Screening crystals of space group P3m1 for a given minimum optical phonon frequency

This section searches 14 crystals of space group P3m1 for a minimum optical phonon frequency of 135.9 cm⁻¹, with a tolerance of 4.0 cm⁻¹. The minimum optical phonon frequency of each candidate is computed in turn with UPET 0.3.1 at the PET-OMat-S level. For each candidate, the bulk modulus is already known from earlier calculations and is shown in the table.

```
candidate     bulk modulus (GPa)
Cd2HgTe2S                     38
Cd2Hg6Se3S5                   46
MgZn3Se4                      52
MnZn3Cd2O6                   106
Al4PN3                       142
ZnHg2Te2S                     39
Ti3Ta3Si2C4                  210
CoNiRu2                      229
InCuPd2                      110
Hf5NbCN5                     255
NbW2C2N                      352
Ni5Pd3Si2Ge2                 128
CuAg2Sn                       76
Mg5Zn3SeS7                    58
```

The choice was guided by earlier results for crystals of space group P3m1, in which a higher bulk modulus mostly comes with a higher minimum optical phonon frequency.

1. Starting with InCuPd2, the calculated minimum optical phonon frequency is 63.9 cm⁻¹.
2. The value is under the target. Next is CoNiRu2, whose bulk modulus is higher, at 229 GPa. The result is 121.9 cm⁻¹.
3. From the last two results, a linear estimate gives roughly 258 GPa for the bulk modulus. The candidate left that comes nearest is Hf5NbCN5 (255 GPa). It gives 66.5 cm⁻¹.
4. The value for Hf5NbCN5 is further from the target than expected from its bulk modulus, which shows that bulk modulus is not all that counts. Since the value is too low, the next candidate should have a higher bulk modulus. NbW2C2N (352 GPa) is chosen and gives 136.4 cm⁻¹.

The result matches the target of 135.9 cm⁻¹, so this is the crystal sought. The search took four runs.